The aim is to find the biaxial strain in the (110) plane at which PtRh (P4/mmm) attains a strain normal to the plane of 1.75 % (tolerance 0.20 %). Calculations with optB88-vdW in SIESTA 5.4.2 are used to answer this. Calculations are available only at the following settings: -1.6, -0.8, +0.8 and +1.6 %.

At +1.6 %, the initial calculation yields -1.86 %. At this stage the result is too low. It is known that a crystal that is stretched in a plane usually gets thinner across it. The search therefore moves to -0.8 %, where the value is 0.91 %. On a linear estimate from the last two runs, about -1.53 % is required. The run at -1.6 %, closest to this, gives 1.88 %. With this result inside the tolerance, the search stops.